Calculations with MACE-MPA-0 in MACE 0.3.16 are used to identify which of 9 crystals with the wurtzite structure reaches a bulk modulus of 42.22 GPa, within 4.00 GPa. The candidates are treated one at a time. Each candidate's mean nearest-neighbour distance is known from earlier work of this kind and is shown in the following table.

```
candidate,mean nearest-neighbour distance (Å)
GaSb,2.68
InP,2.59
AlSb,2.69
InSb,2.86
ZrC,2.22
ZnO,2.00
AlP,2.38
SnC,2.19
BN,1.56
```

Among crystals with the wurtzite structure, previous calculations indicate that a larger mean nearest-neighbour distance usually goes with a lower bulk modulus. This trend informs which candidate to examine next. For SnC, the first crystal examined, the result is 118.72 GPa. The last result lies above the target, which points to a crystal with a larger mean nearest-neighbour distance. InP, at 2.59 Å, produces 65.06 GPa. A linear estimate from the last two results gives a mean nearest-neighbour distance of about 2.76 Å. AlSb is nearest among those left. Its mean nearest-neighbour distance is 2.69 Å, and it gives 51.54 GPa. With the value above the target, InSb is chosen for its larger mean nearest-neighbour distance of 2.86 Å. Its result is 39.55 GPa. That matches the target of 42.22 GPa, so this crystal is the one being looked for.